### Searching among crystals that contain silicon for a given volume per atom

We search 11 crystals that contain silicon for a volume per atom of 13.999 Å³, within 0.500 Å³, calculating one candidate at a time with MACE-MPA-0 in MACE 0.3.16.

What we know beforehand is the mean atomic mass of every candidate, listed here:

```
candidate,mean atomic mass (u)
CoNi2Si3Ge3 (Imm2),53
Ni2Pd2PtRuSi3 (Amm2),79
ZrHfSiSnO8 (I-4m2),45
SiPb2Se4 (P2_1/c),108
HgSiBiN (P3m1),113
MnSi2 (I4/mcm),37
La2AlPt4Si2Ge (P2_1/m),121
Si7C (P-43m),26
HfSiGeSnO8 (Imm2),44
MgZnSi2N4 (P2_1),25
IrRu3Si4 (Pm),76
```

Within crystals that contain silicon, those with a higher mean atomic mass have in earlier results mostly shown a larger volume per atom, so the mean atomic mass serves as a guide when choosing among the candidates.

HgSiBiN is calculated first, and its volume per atom is 23.421 Å³. That is too high, so the next candidate should have a lower mean atomic mass: CoNi2Si3Ge3, with 53 u, which gives 14.470 Å³. The search is thus finished after two runs, since this crystal is the one we set out to find.